## Searching crystals of space group Cm that contain sulfur for a chosen effective electron mass

Here are 10 crystals of space group Cm that contain sulfur. We want one whose effective electron mass comes to 0.122 mₑ, within 0.004 mₑ. Candidates are calculated one after another with LDA in VASP 6.6.1. The following table shows the band gap of each candidate. These values come from earlier calculations.

| candidate | band gap (eV) |
|---|---|
| Mg6Te3SeS2 | 2.0 |
| Zn5CdSe3S3 | 1.0 |
| MgCu2SiSe3S | 1.1 |
| ZnCd3TeSe2S | 0.5 |
| Zn6Te3SeS2 | 1.0 |
| Zn7Te5SeS | 1.0 |
| ZnPb2SeS2 | 0.5 |
| Mg7Te5SeS | 2.0 |
| Al4Cd2Se5S3 | 1.6 |
| Zn5CdTe2Se3S | 0.8 |

In earlier results for crystals of space group Cm that contain sulfur, those with a larger band gap mostly had a larger effective electron mass. This rule shapes which candidate comes next.

The first calculation is for Mg7Te5SeS. It yields 0.186 mₑ. The result is too high. The next pick is MgCu2SiSe3S, with a smaller band gap of 1.1 eV. It returns 0.146 mₑ. That is too high, so the next candidate should have a smaller band gap. The choice is Zn5CdTe2Se3S, whose band gap is 0.8 eV. It gives 0.094 mₑ. The result is too low. The next pick is Zn5CdSe3S3, with a larger band gap of 1.0 eV. It returns 0.121 mₑ. Zn5CdSe3S3 meets the target with 0.121 mₑ. That took four runs.